**Finding the biaxial strain in the (001) plane at which Ti4Fe2O (C2/m) reaches a target volume per atom**

The question is at which biaxial strain in the (001) plane the volume per atom of Ti4Fe2O (C2/m) reaches 12.85 Å³, within 0.01 Å³. This can be answered with calculations using PET-OMAD-S in UPET. Only the following settings can be run: 0, +0.5, +1 and +1.5 %.

I started at 0 %, which gives 12.70 Å³.

Here it helps to recall that stretching a crystal usually gives it more volume. The value is currently too low, so the next run uses +1 % and gives 12.85 Å³.

This result is close enough to 12.85 Å³, and the search ends after two runs.